At which biaxial strain in the (0001) plane does the density of Li2TaNbO6 (R3) reach 5.676 g/cm³, within 0.020 g/cm³? Calculations with SevenNet-l3i5 in SevenNet answer this. Calculations can only be carried out at the following settings: -2, -1, 0, +1 and +2 %.

At -2 %, the first calculation gives 5.944 g/cm³. The value so far is too high. Since stretching a crystal usually lowers its density, the next setting to try is 0 %, which gives 5.785 g/cm³. From a straight line through the two latest points, the target should be near +1.4 %. At +1 %, the nearest possible setting, we get 5.707 g/cm³. The direction was right, the step too short. A run at +2 %, further in the same direction, gives 5.628 g/cm³. The search ends without a match. The results for +1 % and +2 %, which sit next to each other among the available settings, lie on either side of 5.676 g/cm³, and neither is within the tolerance. The best of them is +1 % with 5.707 g/cm³. A straight line between them meets the target near +1.4 %.

For reference, all runs from this solution are collected here in the order they were carried out.

| strain (%) | density (g/cm³) |
|---|---|
| -2 | 5.944 |
| 0 | 5.785 |
| 1 | 5.707 |
| 2 | 5.628 |